**Crystals of space group P6_3/mmc: search for a given Young's modulus**

We searched 11 crystals of space group P6_3/mmc for one with a Young's modulus of 350 GPa (within 10 GPa). Candidates were calculated one after another with PET-OMat-S in UPET.

From earlier calculations we had the following values of volume per atom for the candidates.

| candidate | volume per atom (Å³) |
|---|---|
| LuIn3C3 | 16.286 |
| ScWC2 | 11.192 |
| Pt2Bi3 | 25.535 |
| BaMoS3 | 23.336 |
| NiIrSi | 12.336 |
| ScMoC2 | 11.110 |
| MgVN2 | 9.233 |
| Ti2TaAlC2 | 13.111 |
| MgI2 | 42.137 |
| Li9Si4 | 14.880 |
| Ti2SnP | 18.128 |

We used a trend from earlier results for crystals of space group P6_3/mmc: those with a larger volume per atom mostly have a lower Young's modulus.

The first candidate was BaMoS3, and its Young's modulus came out as 45 GPa. Since the result was too low, we chose MgVN2, with a smaller volume per atom (9.233 Å³). Its result was 344 GPa. So this was the crystal in question, found after two runs.